# Finding the biaxial strain in the (001) plane that gives WSi2 (I4/mmm) a chosen density

The question here is which biaxial strain in the (001) plane brings the density of WSi2 (I4/mmm) to 9.97 g/cm³ within 0.02 g/cm³. It is answered with PBE calculations in Quantum ESPRESSO. At settings other than -2.4, -1.6, -0.8 and 0 %, no runs could be done.

At -0.8 %, the first calculation gives 9.85 g/cm³. Up to this point the value was too low. It is known that stretching a crystal usually lowers its density, so the search moved to -2.4 % and obtained 10.11 g/cm³.

The last two runs give a linear estimate of about -1.54 %. The nearest setting to this is -1.6 %, where the result is 9.98 g/cm³. This meets the target within the tolerance, which ended the search.